**Na3Cr3GeO8 (P2/m): solving for the strain along [010] under uniaxial stress that yields a given mean nearest-neighbour distance**

This search looks for the strain along [010] under uniaxial stress that brings the mean nearest-neighbour distance of Na3Cr3GeO8 (P2/m) to 2.021 Å within 0.001 Å, using VASP with PBEsol. Only the following settings are available for runs: -2, -1, 0, +1 and +2 %.

Running at 0 % first, we obtain 2.028 Å.

Running -1 % next gives 2.025 Å. This setting was chosen because the value was too high and stretching a crystal usually moves its atoms apart.

From the last two runs, a linear estimate lands at about -2.3 %. The closest setting we have is -2 %. There the value is 2.021 Å.

That is close enough to 2.021 Å, and the search ends after three runs.